Goal: find, among 15 films with (0001) faces that contain tin, a crystal whose work function is 3.59 eV within 0.09 eV. Calculations use PBEsol in GPAW 26.7.0, one candidate at a time. Mean nearest-neighbour distances for each candidate, from earlier calculations:

| candidate | crystal structure | film | mean nearest-neighbour distance (Å) |
|---|---|---|---|
| Al2Cu2Sn(0001) | – | 10 Å, Sn at the surface | 2.5152 |
| In2Ag2Sn(0001) | – | 12 Å, Sn at the surface | 2.8326 |
| InCu2Sn2(0001) | – | 13 Å, In at the surface | 2.6175 |
| Mo3Sn(0001) | P6_3/mmc | 4.7 Å | 2.6653 |
| BaGe2Sn(0001) | – | 8 Å, Ge at the surface | 2.9130 |
| Ge2Sn2Br(0001) | – | 14 Å, H-capped, Br at the surface | 2.5090 |
| MoSn2(0001) | P6_222 | 4.9 Å | 2.7588 |
| Cu6RhSn(0001) | – | 8 Å, Rh at the surface | 2.5692 |
| Cu3Sn(0001) | – | 8 Å, Sn at the surface | 2.6074 |
| BaSn3(0001) | – | 8 Å, Sn at the surface | 3.1840 |
| Ge2Sn2Cl(0001) | – | 14 Å, H-capped, Cl at the surface | 2.4486 |
| Li5Sn2(0001) | R-3m | 19.8 Å | 2.8104 |
| Ga10Sn3C2(0001) | – | 12 Å, Sn at the surface | 2.2029 |
| CrW2Sn6(0001) | – | 7 Å, W at the surface | 2.8050 |
| GaCu6Sn(0001) | – | 8 Å, Ga at the surface | 2.5847 |

Within films with (0001) faces that contain tin, earlier results mostly pair a larger mean nearest-neighbour distance with a smaller work function. The selection follows this. For Ge2Sn2Br(0001), the first candidate, the calculated work function is 5.67 eV. Too high. Next is BaSn3(0001), which has a larger mean nearest-neighbour distance (3.1840 Å), giving 3.59 eV. That matches the target within tolerance, and the search ends with this crystal.